# Locating a target minimum direct gap among crystals with the wurtzite structure

Among 11 crystals with the wurtzite structure, one with a minimum direct gap of 1.9 eV, within 0.1 eV, is sought. The minimum direct gap is calculated for one candidate after another with PBEsol+D3 in SIESTA.

Values of the volume per atom, obtained in earlier calculations, are given for each candidate in the following table.

```
candidate,volume per atom (Å³)
ZnSe,22.398
CdS,24.242
GaN,11.361
MgTe,32.921
AlAs,22.944
CdTe,33.379
AlN,10.410
GaAs,22.796
SiC,10.418
AgI,32.275
CdSe,27.571
```

It is known from earlier results for crystals with the wurtzite structure that the minimum direct gap is mostly smaller when the volume per atom is larger. The search is directed accordingly.

The search starts with CdTe, giving 0.9 eV. The value lies below the target. The next candidate, CdS, has a smaller volume per atom (24.242 Å³) and yields 1.4 eV. As the value is too low, ZnSe is calculated next, its volume per atom being smaller at 22.398 Å³. The result is 1.5 eV. The result falls short of the target, and a candidate with a smaller volume per atom is therefore chosen, namely SiC (10.418 Å³). It yields 3.8 eV. The result exceeds the target, and a candidate with a larger volume per atom is therefore chosen, namely GaN (11.361 Å³). It yields 2.0 eV. The target is met by this crystal, so no further candidates are examined.